Target degree of spin polarisation near the Fermi level across crystals that contain iron

The aim is to find, among 9 crystals that contain iron, one with a degree of spin polarisation near the Fermi level of 61.3 %, within 1.0 %. Candidates are calculated one by one with r2SCAN in VASP. The geometries used here were relaxed with PBEsol in an earlier step. The table lists the known mean atomic mass of each candidate.

| candidate | mean atomic mass (u) |
|---|---|
| Fe3NiO (Pm-3m) | 48.4 |
| La2AlFeO6 (R-3) | 45.7 |
| Fe3NiN (Pm-3m) | 48.0 |
| Fe3NiC (Pm-3m) | 47.6 |
| Fe3NiP (Pm-3m) | 51.4 |
| FeMoBiP (P3m1) | 97.9 |
| FeIr3Sn4 (R3) | 138.4 |
| FeCoSb4 (P2/m) | 100.3 |
| FeCo (Cmm2) | 57.4 |

Among crystals that contain iron, earlier results link a higher mean atomic mass to a lower degree of spin polarisation near the Fermi level in most cases. The search uses this.

Candidate one is FeCoSb4, at 15.9 %.

The value falls short of the target, which points to a lower mean atomic mass. Fe3NiC, with 47.6 u, gives 60.8 %.

The search ends here. This crystal meets the target of 61.3 %.